## Finding the strain along the line at right angles to a shortest lattice vector under uniaxial stress that gives GaS (single layer) a chosen band gap

At which strain along the line at right angles to a shortest lattice vector under uniaxial stress does the band gap of GaS (single layer) reach 2.20 eV within 0.01 eV? Determined by calculations with PW91 in FLEUR. Geometries come from a relaxation with PBE. Runs are possible only at -0.8, 0, +0.8 and +1.6 %.

The first run, at 0 %, gives 2.37 eV. The value is too high, and the direction is not yet known. A second run at −0.8 % gives 2.43 eV. The last two runs, joined by a straight line, put the target near +2.27 %. At +1.6 %, the closest setting available: 2.21 eV. The search is complete after three runs, as this result lies within tolerance.